The task is to find the pressure at which the density of states near the Fermi level of NiAs (NiAs type) reaches 0.50 states/eV per atom, within 0.01 states/eV per atom. This is answered by calculations with PBEsol in SIESTA. Runs are possible at 0, 5, 10 and 15 GPa, and at no intermediate or other setting.

Starting at 0 GPa, the calculation gives 0.59 states/eV per atom.

The first run, at the extreme setting, gave a value that was too high, which leaves only one direction open. The run at 10 GPa comes next and yields 0.53 states/eV per atom.

Taking the last two runs and assuming a straight line, the target is expected near 15.0 GPa. The nearest possible setting is 15 GPa, and it gives 0.49 states/eV per atom.

This is within the tolerance, and the search ends here.